# Tuning the pressure of Lu (diamond) through the volume per atom

The aim of this part of the work was to locate the volume per atom for which the pressure of Lu (diamond) equals −0.9 GPa within a tolerance of 0.4 GPa. The calculations were carried out with LDA in VASP. Since runs are possible only at 24.241, 36.362, 40.402 and 45.871 Å³, the answer is restricted to these values.

At 36.362 Å³, the initial run gives 0.8 GPa. It is known that a smaller volume means a higher pressure. As the current result was too high, this pointed to 45.871 Å³ as the next setting, and the run there gave −1.0 GPa. At 45.871 Å³, the value of −1.0 GPa meets the target of −0.9 GPa, after two runs in total.